Among 12 films with (100) faces, we look for one with an ionisation energy of 9.00 eV within 0.10 eV, calculating candidates one at a time with HSE06@PBE in GPAW 26.7.0. Prior to these calculations, the structures were relaxed with PBE.

Previously calculated band gaps of the candidates are given in the table below.

```json
[
  {"candidate": "LaNbSi2O8(100)", "crystal structure": "I-4m2", "film": "3.5 Å", "band gap (eV)": 3.41},
  {"candidate": "Li3AgBrCl3(100)", "crystal structure": "I4mm", "film": "7.8 Å", "band gap (eV)": 4.29},
  {"candidate": "BiSbSe3(100)", "crystal structure": "Pnma", "film": "5.8 Å", "band gap (eV)": 1.45},
  {"candidate": "CdSO4(100)", "crystal structure": "Pmn2_1", "film": "13.2 Å", "band gap (eV)": 4.59},
  {"candidate": "GaAlN2(100)", "crystal structure": "Pca2_1", "film": "13.7 Å", "band gap (eV)": 3.36},
  {"candidate": "Ga6AsP5(100)", "crystal structure": "C2", "film": "17.6 Å", "band gap (eV)": 1.70},
  {"candidate": "SiGeO4(100)", "crystal structure": "P2_1", "film": "4.4 Å", "band gap (eV)": 6.13},
  {"candidate": "GaAlP2(100)", "crystal structure": "P-4m2", "film": "5.8 Å", "band gap (eV)": 1.18},
  {"candidate": "Al3AsP2(100)", "crystal structure": "Pmn2_1", "film": "9.9 Å", "band gap (eV)": 1.69},
  {"candidate": "Ga2InN3(100)", "crystal structure": "Cmc2_1", "film": "5.0 Å", "band gap (eV)": 2.10},
  {"candidate": "SrBr2(100)", "crystal structure": "Pnma", "film": "17.3 Å", "band gap (eV)": 5.53},
  {"candidate": "HfO2(100)", "crystal structure": "P4_2/mnm", "film": "9.7 Å", "band gap (eV)": 5.98}
]
```

Previous results for films with (100) faces link a larger band gap mostly to a higher ionisation energy, and the choice is based on this. First, GaAlP2(100) is calculated, giving 6.02 eV. A larger band gap should raise the result, so CdSO4(100) (4.59 eV) is calculated next, giving 8.98 eV. This crystal matches the target of 9.00 eV within tolerance and is the one sought, found after two runs.